For Bi2SeO5 (Aem2), the biaxial strain in the (100) plane is varied until the density is within 0.020 g/cm³ of 7.712 g/cm³. The runs use rev-vdW-DF2 in VASP 6.6.1. Only the following settings can be computed: -4.5, -3, -1.5 and 0 %.

A first run at 0 % yields 7.449 g/cm³.

So far the result is too low. It is known that stretching a crystal usually lowers its density. This points to -3 % as the next setting, and it gives 7.712 g/cm³.

The result lies close enough to the target of 7.712 g/cm³, so no further run is needed.